The task: among 10 crystals that contain neodymium, find one with a maximum atomic spin moment of 3.44 μB, within 0.10 μB. Each candidate is calculated in turn with PBEsol in the unnamed plane-wave code. The volume per atom of every candidate is known from earlier calculations. Here they are.

```json
[
  {"candidate": "Nd2NiO4 (Fmmm)", "volume per atom (Å³)": 12.226},
  {"candidate": "Nd2SeO2 (P-3m1)", "volume per atom (Å³)": 18.386},
  {"candidate": "LaNd3S4 (Pm-3m)", "volume per atom (Å³)": 23.303},
  {"candidate": "PaBa2NdO6 (Fm-3m)", "volume per atom (Å³)": 17.430},
  {"candidate": "Nd2GaAu2Bi (P-6m2)", "volume per atom (Å³)": 24.020},
  {"candidate": "NdB6 (Pm-3m)", "volume per atom (Å³)": 9.934},
  {"candidate": "NdSm (NiAs type)", "volume per atom (Å³)": 32.241},
  {"candidate": "Li2NdSm (Heusler)", "volume per atom (Å³)": 28.024},
  {"candidate": "Nd2MnO4 (Fmmm)", "volume per atom (Å³)": 12.587},
  {"candidate": "Nd2CoO4 (Fmmm)", "volume per atom (Å³)": 12.059}
]
```

We can use a trend here. Earlier results for crystals that contain neodymium show that the maximum atomic spin moment is mostly larger where the volume per atom is larger. This points to the next candidate.

Candidate one is Nd2SeO2. Its calculated maximum atomic spin moment is 2.87 μB.

That is too low. So a crystal with a larger volume per atom comes next: LaNd3S4, whose volume per atom is 23.303 Å³. It gives 3.31 μB.

Linear estimate: volume per atom near 24.756 Å³. Of the remaining crystals, Nd2GaAu2Bi is closest (24.020 Å³). The calculation gives 3.40 μB.

This is within the tolerance. It is the crystal we were looking for.